# Pressure as a handle on the lattice parameter a of Mg2CdFeO4 (P4/mmm)

We look for the pressure that gives Mg2CdFeO4 (P4/mmm) a lattice parameter a of 4.056 Å, within 0.004 Å, using SevenNet-l3i5 calculations in SevenNet 0.13.0. The settings that can be run are 0, 2.5, 5, 7.5 and 10 GPa, and nothing in between.

At 5 GPa, the first run gives 4.019 Å.

So far the result is too low, and it is known that pressure usually shortens the lattice parameters. The search therefore continues with 2.5 GPa and obtains 4.037 Å.

The last two runs, joined by a straight line, point to about -0.1 GPa. At 0 GPa, the nearest setting available, the result is 4.057 Å.

This result lies within the tolerance, and the search ends here.